The question was which of 12 crystals of four elements had a formation energy of −3.580 eV/atom, within 0.100 eV/atom. We calculated the formation energy one candidate at a time, with r2SCAN in VASP 6.6.1.

The mean nearest-neighbour distance of every candidate was already known from earlier calculations. Here they are.

```
candidate    structure  mean nearest-neighbour distance (Å)
GaIn4BP6            Cm                                 2.34
ScTa2AlO8           P2                                 1.93
MgZn3Sb2S       P4/mmm                                 2.66
NaTi2BiO6        Fm-3m                                 2.09
ZnIn2GeO6        P-6m2                                 1.96
Al2Ga3Sb4As         Cm                                 2.58
LuScAl2O6           R3                                 1.92
SrPt2PbO6        P-6m2                                 2.17
MgCdSnO3          Pmm2                                 2.02
HfTi2VO8            Cm                                 1.86
In8Cu2AgAu        P422                                 2.84
LaYTa2O8            C2                                 1.98
```

We relied on a trend seen in crystals of four elements. Where the mean nearest-neighbour distance was larger, the formation energy was mostly higher too. The next candidate was picked on that basis.

SrPt2PbO6 was calculated first. The formation energy was −1.198 eV/atom. Above the target. A crystal with a smaller mean nearest-neighbour distance was needed. We took LuScAl2O6 (1.92 Å), which gave −3.586 eV/atom. The crystal matched the target. We stopped here.